## Finding the biaxial strain in the (001) plane that gives TiMo (Cmmm) a chosen Fermi velocity

For TiMo (Cmmm), the biaxial strain in the (001) plane is sought at which the Fermi velocity comes to 4.34 ×10⁵ m/s (within 0.01 ×10⁵ m/s). The runs use PBE in Quantum ESPRESSO. Only the settings -1, -0.5, 0, +0.5 and +1 % are available for runs.

Starting at 0 %, the result is 4.40 ×10⁵ m/s. The result exceeds the target. A second run, at +1 %, shows the direction and gives 4.49 ×10⁵ m/s. The last two runs give a linear estimate of about −0.67 %. At −0.5 %, the nearest available setting, the result is 4.35 ×10⁵ m/s. The result is close enough to 4.34 ×10⁵ m/s, and the search is complete after three runs.

The runs above, listed in the order in which they were carried out:

```
strain (%)  mean Fermi velocity (×10⁵ m/s)
0                                     4.40
1                                     4.49
−0.5                                  4.35
```